**The Fermi velocity of Ir (hcp) as a function of biaxial strain in the (11-20) plane**

The aim here is to find the biaxial strain in the (11-20) plane at which the Fermi velocity of Ir (hcp) reaches 4.94 ×10⁵ m/s, within 0.02 ×10⁵ m/s. The calculations use r2SCAN+SOC in VASP. All structures used here had first been relaxed with r2SCAN. Only the settings 0, +1.2, +2.4 and +3.6 % were available for the calculations.

We start at 0 %, which gives 5.03 ×10⁵ m/s.
With the first run at an extreme setting and its value too high, every remaining setting lies on one side of it. Of these, we take +1.2 % next, and it gives 4.95 ×10⁵ m/s.
That is close enough to the target of 4.94 ×10⁵ m/s, and the search stops after two runs.